The goal here is to find, among 15 crystals of space group Amm2, one with a maximum zone-centre phonon frequency without LO shift of 215.0 cm⁻¹, within 20.0 cm⁻¹. Candidates were calculated one after another with GFN1-xTB in tblite. The volume per atom of each candidate is known from earlier calculations and listed below.

| candidate | volume per atom (Å³) |
|---|---|
| Si3PbC4 | 12.5 |
| GaAl3As4 | 22.2 |
| Al4AsP3 | 21.4 |
| Ga3InP4 | 23.2 |
| B4AsP3 | 12.3 |
| ZrSi3C4 | 12.5 |
| TaSi3Ge4 | 22.7 |
| Si7Sn | 23.0 |
| AlGa3SbP3 | 23.3 |
| Ge7Pb | 26.3 |
| Si5Sn | 23.4 |
| AlB5P3N3 | 12.5 |
| Ga4SbAsP2 | 24.3 |
| In4As3P | 27.7 |
| Al4BiP3 | 24.9 |

For crystals of space group Amm2, previous calculations suggest a simple rule: where the volume per atom is larger, the maximum zone-centre phonon frequency without LO shift is mostly lower. The next candidate is picked accordingly.

First in line is ZrSi3C4. Its maximum zone-centre phonon frequency without LO shift is 745.4 cm⁻¹.

The result lies above the target. We therefore moved to a larger volume per atom and tried Al4AsP3 (21.4 Å³), which gives 384.5 cm⁻¹.

Drawing a straight line through the two most recent results gives a volume per atom of roughly 25.6 Å³. Among those left, Ge7Pb (26.3 Å³) is nearest, and its result is 226.5 cm⁻¹.

This crystal is the one we were looking for, so the search stops here.